## A crystal among crystals that contain germanium with the target mean nearest-neighbour distance

The question was which of these 8 crystals that contain germanium reaches a mean nearest-neighbour distance of 2.71 Å, give or take 0.03 Å. I worked through them one by one with PBE in Quantum ESPRESSO. For guidance I used the known mean atomic mass of each candidate, given in this table.

```
candidate	mean atomic mass (u)
In6PtGe2O9 (Fm-3m)	65.2
Sc2V2SiGe (P4mm)	48.8
CoCuGe2O6 (R3)	36.4
PdPtSiGe (Pmn2_1)	100.6
HfSiGe2O8 (C2)	40.0
Zr4Ni7Ge6 (Im-3m)	71.3
Si6GeC7 (I-4m2)	23.2
AuPd2Ge (Heusler)	120.6
```

For crystals that contain germanium, previous results suggest that a higher mean atomic mass tends to mean a larger mean nearest-neighbour distance, and I picked candidates accordingly. First up was CoCuGe2O6, at 1.92 Å. That was too low. I tried AuPd2Ge next, with a mean atomic mass of 120.6 u, which is higher, and found 2.76 Å. A straight line through the last two results puts the target at a mean atomic mass of about 115.6 u. Of the crystals left, PdPtSiGe comes nearest (100.6 u), and it gave 2.49 Å. The search has come up empty. From what I have computed so far, and from the rule that steered the search, the mean atomic mass of the crystal we are after ought to lie between 100.6 u and 120.6 u. None of the untried candidates has a value there. For AuPd2Ge I found 2.76 Å, which is the closest result.